We seek, among 15 films with (010) faces, a crystal with a work function of 5.084 eV. A deviation of 0.050 eV is accepted. Each candidate is calculated separately with LDA, using GPAW. The table below gives the mean nearest-neighbour distance of each candidate, taken from earlier calculations.

```
candidate,crystal structure,film,mean nearest-neighbour distance (Å)
HfTiGe2(010),Amm2,3.8 Å,2.6447
WMoC2S2(010),Cm,3.7 Å,1.8725
ZrTiSi2(010),Pmc2_1,10.2 Å,2.4881
ScCoSi(010),Pnma,7.9 Å,2.3479
CaHfSi2(010),Amm2,8.0 Å,2.5925
NiGe(010),Pnma,5.1 Å,2.2833
TiVSi4(010),Amm2,5.1 Å,2.4487
TaSiGe(010),Fdd2,8.7 Å,2.5708
TiTaGe2(010),Amm2,6.0 Å,2.5793
LiMg2Sn(010),Cm,10.0 Å,2.8976
Ti2TaSi2Ge(010),–,"8 Å, Ta at the surface",2.5112
NiPdSiGe(010),Pmn2_1,11.1 Å,2.3355
CaHfPt2(010),Amm2,8.5 Å,2.6897
TiNbO4(010),Cmmm,10.0 Å,1.9129
TaNbN2(010),Imm2,4.3 Å,2.0508
```

Earlier results for films with (010) faces show a pattern. Those with a larger mean nearest-neighbour distance mostly have a smaller work function. This guides the choice of candidates.

The first candidate is TiVSi4(010). Its work function comes out as 4.746 eV. Too low. We move to a smaller mean nearest-neighbour distance and select NiGe(010), with 2.2833 Å. There the value is 4.798 eV. This is too low. The next candidate should have a smaller mean nearest-neighbour distance. We take TaNbN2(010), with a mean nearest-neighbour distance of 2.0508 Å. It gives 5.072 eV. The result matches the target of 5.084 eV. This crystal is the one sought.